## Finding a wanted elastic constant C13 among crystals of space group P3m1 that contain phosphorus

We search 9 crystals of space group P3m1 that contain phosphorus for one with an elastic constant C13 of 43.72 GPa, within 1.00 GPa. Each candidate is calculated in turn with PET-OMAD-S+D3(BJ) in UPET. The table below lists the mean nearest-neighbour distance of each candidate, taken from earlier calculations.

```
candidate	mean nearest-neighbour distance (Å)
Cd2PI	2.565
Al3In5P4N4	2.185
AlIn2P3	2.429
Ga2AsP	2.358
AlGaIn4P6	2.431
In2AsP	2.546
Al3AsPN	2.131
Al2AsP	2.374
AlGaInP3	2.366
```

For crystals of space group P3m1 that contain phosphorus, earlier results suggest that as the mean nearest-neighbour distance rises, the elastic constant C13 tends to fall. That helps in choosing which candidate to try. The search begins with In2AsP. Its calculated elastic constant C13 is 38.01 GPa. The result is below the target. Next is AlIn2P3, with a smaller mean nearest-neighbour distance of 2.429 Å, which gives 44.32 GPa. This is the crystal we were after, which ends the search after two runs.